The task is to find the pressure at which the density of As4SeS (Pc) reaches 5.29 g/cm³, within 0.02 g/cm³. r2SCAN+D3(BJ) calculations in VASP provide the answer. The available runs cover 0, 1, 2 and 3 GPa and no settings in between.

The search begins at 0 GPa, which gives 5.15 g/cm³. The current result is too low, and pressure raises the density. The search therefore tries 1 GPa next and obtains 5.30 g/cm³. This lies within the tolerance around the target of 5.29 g/cm³, so the search stops after two runs. Between the calculated points, the value reaches exactly 5.29 g/cm³ at roughly 0.93 GPa.